We seek a crystal among 8 films that contain scandium with a band gap of 2.26 eV, within 0.10 eV. The band gap is computed for one candidate at a time. The calculations use PBEsol in Quantum ESPRESSO 7.5. Each candidate's mean nearest-neighbour distance was calculated before. The values are listed here.

```json
[
  {"candidate": "Sc3AlInN5(010)", "crystal structure": "Cm", "film": "4.5 Å", "mean nearest-neighbour distance (Å)": 2.105},
  {"candidate": "Sc2O3(0001)", "crystal structure": "P-3m1", "film": "16.6 Å", "mean nearest-neighbour distance (Å)": 2.098},
  {"candidate": "Y6Sc3Al3Se4O14(11-20)", "crystal structure": "–", "film": "8 Å, Se at the surface", "mean nearest-neighbour distance (Å)": 2.046},
  {"candidate": "ScAlN2(11-20)", "crystal structure": "P3m1", "film": "6.7 Å", "mean nearest-neighbour distance (Å)": 1.888},
  {"candidate": "Y2Sc3N5(110)", "crystal structure": "I4/mmm", "film": "4.7 Å", "mean nearest-neighbour distance (Å)": 2.162},
  {"candidate": "Sc4InN5(010)", "crystal structure": "Immm", "film": "6.8 Å", "mean nearest-neighbour distance (Å)": 2.200},
  {"candidate": "YSc2N3(10-10)", "crystal structure": "P-3m1", "film": "8.5 Å", "mean nearest-neighbour distance (Å)": 2.090},
  {"candidate": "ScSe(001)", "crystal structure": "rock salt", "film": "5.4 Å", "mean nearest-neighbour distance (Å)": 2.683}
]
```

The choice rests on earlier results for films that contain scandium. There, a larger mean nearest-neighbour distance mostly comes with a smaller band gap.

The search begins with ScSe(001). It gives 0.00 eV. The result lies below the target. So we move to a smaller mean nearest-neighbour distance. Sc4InN5(010), with 2.200 Å, gives 0.66 eV. The value falls short of the target. We pick a smaller mean nearest-neighbour distance. ScAlN2(11-20) has 1.888 Å and yields 2.27 eV. This crystal fits. The search is complete after three runs.